This search determines which of 13 crystals of three elements reaches a density of 7.633 g/cm³ within 0.200 g/cm³. The density is obtained with PET-OMat-S in UPET, for one candidate per run.

The mean atomic mass of each candidate is already known and is listed below.

| candidate | mean atomic mass (u) |
|---|---|
| Nb2Se8I (I422) | 86 |
| Pb2TeS (R-3m) | 144 |
| ZnSiO3 (Ibam) | 28 |
| Ag2IBr (P4/mmm) | 106 |
| Sn6Se5S (C2/m) | 95 |
| AlNi6Au (P4/mmm) | 72 |
| MnFe2Ni3 (P4/mmm) | 57 |
| NaLaS2 (R-3m) | 57 |
| Co4NiSi10 (Immm) | 38 |
| Al2PN (P3m1) | 25 |
| Zn5CdS6 (Cm) | 53 |
| CdSn3O4 (Pm-3m) | 67 |
| RuSnS4 (Cmmm) | 58 |

In earlier results for crystals of three elements, crystals with a higher mean atomic mass mostly also had a higher density, and this is used to direct the search.

For Ag2IBr, the first crystal calculated, the density comes out as 6.484 g/cm³. To raise the result, Pb2TeS is chosen, whose mean atomic mass is higher (144 u). Its value is 7.684 g/cm³. The value lies within the tolerance around the target of 7.633 g/cm³, so this crystal is the one sought.